The biaxial strain in the (0001) plane at which the volume per atom of MoTe3O12 (R-3) reaches 12.766 Å³, within 0.010 Å³, is sought. It is determined by calculations with PET-OMat-S in UPET 0.3.1. Runs are limited to the following settings: -0.5, 0, +0.5 and +1 %.

The first run, at 0 %, gives 12.683 Å³. Because stretching a crystal usually gives it more volume, a value that is too low indicates on which side the search should continue. Accordingly, +1 % is tried next, and 12.851 Å³ is obtained. On a straight line through the last two results the target lies near +0.49 %. This is approximated by +0.5 %, which gives 12.768 Å³. With this result inside the tolerance, the search is complete after three runs.